## What share of As replaced by P gives AlAsO4 (P3_121) the lattice parameter c we want?

At which share of As replaced by P does the lattice parameter c of AlAsO4 (P3_121) reach 11.06 Å, give or take 0.02 Å? Calculations with MACE-MPA-0+D3(BJ) in MACE can answer that. The possible settings are 0, 33.3, 66.7 and 100 %. Runs at other values are not an option.

We start at 100 % and get 11.00 Å. The opening run sat at one end of the range of settings, and its value was too low. With only one direction left to explore, we move to 33.3 %, which produces 11.22 Å. The last two runs, joined by a straight line, reach the target at roughly 82 %. So the next run is at 66.7 %, the nearest setting available, giving 11.10 Å. The target of 11.06 Å turns out to lie in a gap between two neighbouring settings, 66.7 % and 100 %. Neither result is within the tolerance, so no setting qualifies. The closer one is 66.7 %, with 11.10 Å, and a straight-line estimate between them places the target at about 80 %.